At which share of O replaced by Ge does the distance to the site's neighbours of SnO2 (rutile) come to 2.5039 Å, within 0.0200 Å? This is determined here by calculations with r2SCAN, carried out in VASP 6.6.1. Runs can be performed at 0, 6.25, 12.5 and 25 %, and at no settings in between.

Starting from 6.25 %, the first result is 2.4324 Å. As the result is too low and the direction of change is not yet known, we try 0 % next and obtain 2.0672 Å. The result moved away from the target, and the search turns to 12.5 %, on the opposite side, which yields 2.5105 Å. That value is close enough to the target of 2.5039 Å, and no further runs are needed. Interpolation between the calculated runs gives about 11.97 % as the setting for exactly 2.5039 Å.